At which biaxial strain in the (100) plane does the effective hole mass of BiVO4 (I4_1/amd) reach 0.840 mₑ, within 0.006 mₑ? Calculations with r2SCAN in VASP answer this. The choice is limited to -1.6, -0.8, 0, +0.8 and +1.6 %, since runs are possible only there.

At 0 %, the first run gives 0.770 mₑ. The result lies below the target, and one run cannot tell which way to move. Trying +0.8 % gives 0.803 mₑ. Through the last two results, a straight line meets the target at about +1.70 %, so the next run is at +1.6 %. It gives 0.840 mₑ. That is close enough to 0.840 mₑ. The search needed three runs in all.